Selecting from crystals of space group Pnma by minimum direct gap

The task was to identify, among 12 crystals of space group Pnma, a crystal with a minimum direct gap of 4.7 eV ± 0.2 eV. I calculated candidates one by one using LDA in SIESTA. All structures used here had first been relaxed with PBE. The candidates and their known mean atomic mass are as follows.

```
candidate,mean atomic mass (u)
CaCO3,20.02
SrSnS3,60.50
PbCO3,53.44
MgCO3,16.86
Mg3PN,23.58
BaCO3,39.47
SrSnO3,50.87
ZrPbS3,78.92
ScAlO3,23.99
SrSnSe3,88.65
Na2O,20.66
Sr2Si,67.78
```

I guide the choice by a trend seen in earlier results for crystals of space group Pnma: those with a higher mean atomic mass mostly have a smaller minimum direct gap. I began with Sr2Si, whose minimum direct gap I calculated as 0.3 eV. The result is below the target. Next came CaCO3, with a lower mean atomic mass of 20.02 u, which gave 4.5 eV. That matches the target of 4.7 eV within the tolerance, so this is the crystal I was after.